Question: at which biaxial strain in the (0001) plane does the volume per atom of Ga8As7P (P3m1) reach 22.0 Å³, within 0.1 Å³? We answer this with PBEsol calculations in the unnamed code. Only the settings -2.4, -1.6, -0.8 and 0 % are available for runs.

We start at 0 %. The result is 22.3 Å³. So far the result is too high. From physics, stretching a crystal usually gives it more volume. The next setting is chosen on the side this points to. −0.8 % gives 22.0 Å³. That is close enough to 22.0 Å³. We stop after two runs.